The task is to find the strain along [100] under uniaxial stress at which NiPt5SiGe3 (Amm2) has a mean nearest-neighbour distance of 2.4606 Å, to within 0.0010 Å. Calculations with PBEsol, run in the unnamed plane-wave code, are used for this. The admissible settings are -3, -2, -1 and 0 %, and no values between them are computed.

We begin at 0 %, which yields 2.4664 Å.
The value so far is too high. Since stretching a crystal usually moves its atoms apart, the next setting is -1 %, which gives 2.4608 Å.
Since this value is within the tolerance, no further run is needed. In total, the search took two runs.